For Sr6ZnRu2O12 (C2/m), which pressure brings the mean nearest-neighbour distance to 2.1046 Å, give or take 0.0020 Å? We find out by running PBE in GPAW 26.7.0. In this set of calculations, runs are possible at 0, 3, 6 and 9 GPa and nowhere in between.

Starting at 0 GPa, we obtain 2.1199 Å.

We are too high at the moment. Recall that pressure usually brings the atoms closer together. Following that, we try 6 GPa next, which gives 2.0898 Å.

From a linear estimate, the target should lie near 3.0 GPa. The closest setting available is 3 GPa, giving 2.1040 Å.

That meets the target, so we stop after three runs.